Using rSCAN in VASP 6.6.1, we seek the strain along [100] under uniaxial stress for which the uniaxial stress of GaAlP2 (P-4m2) comes to −1.138 GPa, allowing a tolerance of 0.200 GPa. Runs were possible at -1.5, -0.75, +0.75 and +1.5 % and at no other settings, which limits the question to these points.

Starting at +0.75 %, the calculation returns 1.100 GPa.

The value so far was too high. Because more stretching needs more tensile stress, the next run used −1.5 %, which gave −2.279 GPa.

A linear estimate from the last two runs points to about −0.74 %, so we run at −0.75 %, the closest available setting, and obtain −1.183 GPa.

This meets the target of −1.138 GPa within the tolerance, and the search stops.